For ZnS (zinc blende), a distance to the site's neighbours of 2.3590 Å is targeted, with a tolerance of 0.0006 Å. The share of Zn replaced by Rh is varied, and each setting is calculated with MACE-MPA-0 in MACE. The available runs cover the settings 0, 3.7, 6.25 and 12.5 %. No other setting can be run.

The first run, at 3.7 %, gives 2.3692 Å.

This value is too high. A single run does not show which way to go, so a second run is made at 6.25 %. It gives 2.3695 Å.

The result moved away from the target. The search therefore turns to 0 %, on the opposite side, which gives 2.3589 Å.

With this result, the target of 2.3590 Å is met within the tolerance. The search is complete.